## Finding the pressure that gives LuTaO4 (P-4m2) the wanted change in volume per atom

In this exercise, the pressure is varied until the change in volume per atom of LuTaO4 (P-4m2) lies within 0.3 % of −7.1 %. The change in volume per atom is calculated with PBE in VASP 6.6.1. Keep in mind that calculations are possible at 5, 10, 15 and 20 GPa only.

Starting at 20 GPa, the result is −8.9 %. Since the starting setting was an extreme one and its result came out too low, the search can only move in one direction. Trying 10 GPa gives −5.1 %. Next, a linear estimate from the last two runs gives about 15.3 GPa, so the run is made at 15 GPa. It gives −7.1 %. The target of −7.1 % is now met within the tolerance, and the search is complete.